Here the question was which of 13 crystals that contain hafnium reaches a volume per atom of 15.3 Å³, to within 0.4 Å³. The candidates were done one after another with PBE in VASP. Before starting, we already had the mean atomic mass for all candidates, given in the following table.

```
candidate    structure  mean atomic mass (u)
HfTa2NbV2C4         Pm                    78
ZrHfTi6N8         Amm2                    42
HfSnPb2O6        Fm-3m                    81
Hf9CrGaMo3    P6_3/mmc                   144
BaHfBiP            R3m                   139
Hf4Cr2CN         P-3m1                   105
HfMn2Ni20P6      Fm-3m                    57
Hf2Nb4B5            C2                    71
LiHf2AlO6         Pmm2                    49
MgHfZn3O6          R3m                    45
HfNb3O8           Pmm2                    49
HfSi2GeO8           P2                    36
Hf2TiWN4          P2/m                    81
```

Among crystals that contain hafnium, a higher mean atomic mass has mostly gone with a larger volume per atom in earlier results. I used that to guide the choice. Starting with HfNb3O8, the calculated volume per atom is 10.9 Å³. The result is below the target. I therefore moved to a crystal with a higher mean atomic mass, namely HfTa2NbV2C4 (78 u), which gives 12.3 Å³. A linear estimate from the last two runs gives a mean atomic mass of roughly 140 u. The nearest crystal still available is BaHfBiP (139 u), with a result of 29.0 Å³. This is more than the target, which points toward a lower mean atomic mass. HfSnPb2O6, with 81 u, gives 14.2 Å³. Too low, so the next choice is a crystal whose mean atomic mass is higher. That is Hf4Cr2CN, at 105 u, and it comes out at 15.5 Å³. This is close enough to the target of 15.3 Å³, so the search ends here, after five runs.